Finding a crystal of the required electron affinity among films with (100) faces

Which of these 9 films with (100) faces comes to an electron affinity of 4.63 eV within 0.03 eV? Candidates are taken one at a time, with PBE calculations in VASP.

The band gap of each candidate is known from earlier calculations:

```
candidate,crystal structure,film,band gap (eV)
In3SbAs2(100),Imm2,8.9 Å,0.8
Al2InAs2P(100),Imm2,8.2 Å,1.2
MgHg2Te2Se(100),I-4m2,6.9 Å,0.8
Ga2InAsP2(100),Imm2,6.1 Å,0.5
Al4GaAs5(100),Imm2,6.1 Å,0.3
PbSbClO2(100),Cmcm,11.4 Å,1.8
GaAlAs2(100),P-4m2,6.1 Å,0.3
LaAlO3(100),I4/mcm,10.8 Å,3.8
CdHg4Se5(100),I-4m2,6.6 Å,0.7
```

Previous results suggest that, for films with (100) faces, the electron affinity is mostly smaller where the band gap is larger. Candidates are picked with this in mind. A first run on LaAlO3(100) returns an electron affinity of 2.38 eV. As the result is below the target, the next candidate should have a smaller band gap. Ga2InAsP2(100), at 0.5 eV, comes out at 4.63 eV. That matches the target of 4.63 eV. Search closed after two runs.